### Screening crystals that contain silicon for a target minimum direct gap

The task in this entry is to find, among 12 crystals that contain silicon, one whose minimum direct gap is 0.957 eV within 0.100 eV. Each candidate is calculated separately with PBE in VASP 6.6.1.

I list the formation energy of each candidate as found in earlier calculations.

| candidate | formation energy (eV/atom) |
|---|---|
| HfSiN2O (Cm) | -1.79 |
| SiPbO4 (C222_1) | -1.67 |
| HfSi2SnO8 (C2) | -2.56 |
| Si9Ge (Cm) | 0.01 |
| CdSiO3 (R32) | -1.78 |
| Si7SnC8 (Pm) | -0.08 |
| Si2GePbN4O2 (P1) | -0.77 |
| TiSiO4 (P2_1) | -2.91 |
| ZrHfSiGeS8 (I-4) | -0.83 |
| MgZnSiSe4 (C2/m) | -0.50 |
| HfSi2GeO8 (Pmmm) | -2.41 |
| SiPbB2O6 (R-3) | -2.24 |

In earlier results for crystals that contain silicon, crystals with a higher formation energy mostly had a smaller minimum direct gap. I rely on this when picking the next candidate.

1. A first calculation, for HfSi2SnO8, gives a minimum direct gap of 3.383 eV.
2. Too high. I therefore pick Si2GePbN4O2, whose formation energy is higher at -0.77 eV/atom, and obtain 1.648 eV.
3. A straight line through the last two results puts the target at a formation energy of about -0.06 eV/atom. Of the candidates left, Si7SnC8 comes nearest with -0.08 eV/atom, and it gives 1.576 eV.
4. That is too high, so I turn to a crystal with a higher formation energy: Si9Ge, whose formation energy is 0.01 eV/atom. It gives 0.940 eV.

With this result the crystal matches the target, and I stop.